This search looks for the pressure at which the mean nearest-neighbour distance of SnTeS (P3m1) hits 2.747 Å to within 0.003 Å, using vdW-DF-cx as implemented in VASP 6.6.1. The setup allows runs at 0, 2, 4 and 6 GPa and at nothing in between.

Our first setting is 0 GPa. It gives 2.767 Å. The current result is too high. It helps to recall that pressure usually brings the atoms closer together. Following that, we moved to 2 GPa, with a result of 2.755 Å. From the last two runs, a straight line predicts the target at roughly 3.3 GPa. The nearest setting on offer is 4 GPa. It yields 2.742 Å. Between the neighbouring settings 2 GPa and 4 GPa the result passes through 2.747 Å, but neither run lands within the tolerance. The nearest is 4 GPa with 2.742 Å. A straight line between the two results puts the crossing at about 3.2 GPa. No setting is found.